The minimum direct gap of W3MoTeS7 (single layer) is to be brought to 1.53 eV (tolerance 0.03 eV) by varying the biaxial strain in its plane. Each run uses r2SCAN in VASP 6.6.1. Runs can be set up at -2.4, -1.2, 0, +1.2 and +2.4 %. Intermediate settings are not possible.

Initial setting 0 %. Result: 1.73 eV.
With the value too high and only one run so far, the next run is at -1.2 %. It gives 1.85 eV.
From a linear estimate through the last two points, the target lies at about +2.0 %. The nearest setting available is +2.4 %, which gives 1.47 eV.
The target lies between the results at 0 % and +2.4 %. Next run at +1.2 %, between them: 1.60 eV.
Between +1.2 % and +2.4 % there is no further setting, and the target 1.53 eV lies between their results without either being within tolerance. Nearest result: 1.47 eV, from +2.4 %. Estimated crossing by straight line: about +1.8 %.